Target: a uniaxial stress of -2.25 GPa for Si3C (P3m1), tolerance 0.50 GPa. Variable: strain along [0001] under uniaxial stress. Calculations: PBEsol in VASP. Runs are available only at the following settings: -2.4, -1.2, +1.2 and +2.4 %.

Starting at -2.4 %, the calculation gives -5.66 GPa.

Status: too low. Because more stretching needs more tensile stress, the search moves to +1.2 %, which yields 2.16 GPa.

From a straight line through the two latest results, the target falls at roughly -0.8 %. The closest available setting is -1.2 %. It yields -2.56 GPa.

This is within tolerance of the target, and the search ends.